We look for the strain along [1-100] under uniaxial stress that gives Co2AgAu (P-6m2) a mean nearest-neighbour distance of 2.741 Å, within 0.002 Å. Each run is a MACE-MPA-0 calculation in MACE 0.3.16. Runs were possible at a fixed set of settings only. These were 0, +0.75, +1.5 and +2.25 %.

We start at 0 %. The result is 2.752 Å.

The first run sat at one end of the range of settings, and its value was too high. That leaves only settings on one side. The next run uses +1.5 %. It gives 2.731 Å.

A linear estimate puts the target at roughly +0.79 %. We try +0.75 %, the nearest setting, and get 2.741 Å.

This is close enough to the target of 2.741 Å. The search stops after three runs.